Exercise: at which share of In replaced by Al does the lattice parameter c of ScIn3O6 (R3) reach 14.446 Å, within 0.060 Å? We answer this with calculations using PBEsol in the unnamed plane-wave code. Only the following settings can be computed: 0, 33.3, 66.7 and 100 %.

The first setting is 100 %. The value there is 13.222 Å.
Since the first run sits at the end of the range and gives a value that is too low, only one direction is open. We try 33.3 %. This gives 13.994 Å.
This is closer, but the target is not yet reached. We go further, to 0 %. There we get 14.487 Å.
The result lies within the tolerance. We are done after three runs.